The task is to find the pressure at which the lattice parameter b of Pt3TeSe4S (Cm) reaches 3.7889 Å, within 0.0007 Å. We answer this with rev-vdW-DF2 calculations in VASP. The available settings are 0, 1, 2 and 3 GPa. Nothing in between can be computed.

The first run, at 0 GPa, gives 3.7933 Å. We know that pressure usually shortens the lattice parameters. With the current value too high, that points towards 2 GPa, and the run there gives 3.7840 Å.

Fitting a straight line to the last two points gives about 0.9 GPa. The closest setting we can use is 1 GPa, with a result of 3.7890 Å. This value is close enough to the target, and we stop after three runs.

The following table gives each run mentioned so far, in the order in which it was made.

| pressure (GPa) | b (Å) |
|---|---|
| 0 | 3.7933 |
| 2 | 3.7840 |
| 1 | 3.7890 |